A target minimum direct gap among crystals that contain lead

We are looking among 10 crystals that contain lead for one with a minimum direct gap of 1.5 eV, give or take 0.1 eV. Each candidate is calculated separately with HSE06 in VASP. We used structures already relaxed with r2SCAN and did not relax them again. For all candidates the mean atomic mass is known in advance:

```
candidate           mean atomic mass (u)
Pb3Te2Se (I4/mmm)                 159.30
ZrHf2Pb3O9 (Cm)                    80.92
CaHfPb2O6 (P4mm)                   72.90
ScTaPb2O6 (P4/mmm)                 73.63
CdPb4Te5 (I4/m)                   157.92
HfTiPb2O6 (Amm2)                   73.68
TiSnPb2O6 (Fm-3m)                  67.70
HfAl2PbO6 (R32)                    53.56
MnPbSbF (P4/nmm)                  100.72
TiSnPb2O6 (P4mm)                   67.70
```

The choice follows a trend seen for crystals that contain lead. Earlier results show that a higher mean atomic mass mostly comes with a smaller minimum direct gap.

First up is ZrHf2Pb3O9, which gives 4.1 eV.

Above the target, so a higher mean atomic mass is next: CdPb4Te5 with 157.92 u. Result: 1.5 eV.

The search stops with this crystal, since it is the one we were looking for.